## Which pressure gives LiMgIn2 (F-43m) the wanted density

The question was at which pressure the density of LiMgIn2 (F-43m) reached 5.13 g/cm³, within 0.03 g/cm³. We answered it with PBEsol calculations in Quantum ESPRESSO 7.5. Runs were possible only at 0, 1.5, 3 and 6 GPa.

We started at 3 GPa. The result was 5.29 g/cm³.

The current value was too high. The next step followed from the fact that pressure raises the density. We chose 1.5 GPa. It gave 5.13 g/cm³. That fell within the tolerance. No further run was needed.